Which of 12 crystals of space group P-3m1 has a minimum direct gap of 4.41 eV within 0.20 eV? Candidates calculated in turn with MS2 using VASP. Before the runs, all structures had been relaxed with PBEsol. Table of candidates with mean atomic mass, known in advance:

| candidate | mean atomic mass (u) |
|---|---|
| BaCd2As2 | 102.4 |
| LaGa2BiO6 | 58.3 |
| AlGa2InO6 | 37.7 |
| SrMg2Sb2 | 76.0 |
| SrCd2Sb2 | 111.2 |
| Y2O3 | 45.2 |
| Ce2SnO6 | 55.0 |
| Lu2O3 | 79.6 |
| Sc2O3 | 27.6 |
| Ce2TiO6 | 47.1 |
| ScGa2InO6 | 39.5 |
| Ce2HfO6 | 61.6 |

Earlier results for crystals of space group P-3m1 show that a higher mean atomic mass mostly goes with a smaller minimum direct gap. This guides the choice of candidates here.

1. Start with SrMg2Sb2: 1.87 eV.
2. To bring the result up, Sc2O3 is calculated next, with a lower mean atomic mass of 27.6 u. It gives 4.37 eV.

This crystal fits. No further candidates checked.